Among 10 crystals with the chalcopyrite structure, we look for one with a density of 5.52 g/cm³, within 0.07 g/cm³. The density is calculated with PBEsol using the unnamed plane-wave code, for one candidate after another. We start from the mean atomic mass, which is known for all candidates. It is listed here:

| candidate | mean atomic mass (u) |
|---|---|
| ZnSiP2 | 38.85 |
| CuCrO2 | 36.88 |
| AgGaS2 | 60.43 |
| CdSiP2 | 50.61 |
| ZnSnP2 | 61.51 |
| GaAgSe2 | 83.88 |
| GaCuSe2 | 72.80 |
| ZnGeP2 | 49.99 |
| ZnGeAs2 | 71.96 |
| AgInTe2 | 119.47 |

For crystals with the chalcopyrite structure, a higher mean atomic mass has mostly gone together with a higher density in earlier results. We use this to decide which candidate to try. We begin with ZnSnP2. Its density comes out as 4.58 g/cm³. Below the target: a higher mean atomic mass is needed, and GaCuSe2, at 72.80 u, gives 5.63 g/cm³. Joining the last two results with a straight line points to a mean atomic mass near 71.62 u. The closest remaining candidate is ZnGeAs2, at 71.96 u, which yields 5.34 g/cm³. After three runs, it is worth taking stock. The rule behind the search, together with the values computed so far, places the wanted mean atomic mass between 71.96 u and 72.80 u. None of the candidates left to try has a value in that interval, so the search stops at this point. Of the crystals computed, GaCuSe2 came closest, at 5.63 g/cm³.